We're searching for the strain along [0001] under uniaxial stress that gives BP (wurtzite) a maximum zone-centre phonon frequency without LO shift of 833 cm⁻¹, plus or minus 2 cm⁻¹, by running PBEsol in Quantum ESPRESSO at several settings. Runs exist for -3.6, -2.4, -1.2 and 0 %. Those are the only settings we can pick from.

We start at 0 % and get 810 cm⁻¹. So the opening run was at the edge of the range, and it gave too low a value. There is no room to go further out, which means every remaining candidate is on one side. We take -2.4 % next and get 834 cm⁻¹.

Since this is within the tolerance of the target value, there is no need for another run. If we interpolate between the runs, exactly 833 cm⁻¹ would come at about -2.30 %.